**Finding a crystal with a chosen mean nearest-neighbour distance among crystals of three elements**

Out of 14 crystals of three elements, we look for one with a mean nearest-neighbour distance of 2.437 Å, within 0.040 Å, and compute the mean nearest-neighbour distance one candidate at a time with PBE in Quantum ESPRESSO.

The table gives the mean atomic mass of each candidate, which we know from the start:

```
candidate     structure  mean atomic mass (u)
In3Au3Sb2          Pmm2                   147
Ca2LiAl         Heusler                    29
BaZrO3           I4/mcm                    55
Sc3AlN4            Cmmm                    27
Sc4Ti3O12           R-3                    27
Mn2TeSe           P-4m2                    79
CsSnI3           P4/mbm                   126
LaSc2N3           P-3m1                    45
HgHF       half-Heusler                    74
RbNaF2             R-3m                    37
Y4Sb2S3           P-43m                    77
LiYF4              R-3m                    29
Cr2CdSe4         spinel                    76
Zn3Cd4Se7          Imm2                    86
```

Earlier results for crystals of three elements show that those with a higher mean atomic mass mostly have a larger mean nearest-neighbour distance. We use that to pick which candidate to try.

1. We try Cr2CdSe4 first and find 2.570 Å.
2. That lands too high. We choose BaZrO3, which has a lower mean atomic mass of 55 u, and get 2.285 Å.
3. Fitting a straight line to the last two results, we land at a mean atomic mass of roughly 66 u. Among those left, HgHF is closest with 74 u, and it gives 2.391 Å.

We stop the search at this point. Every result so far, read together with the search rule, points to a mean atomic mass from 74 u to 76 u. None of the remaining candidates sits in that interval. Of everything we computed, HgHF comes closest with 2.391 Å.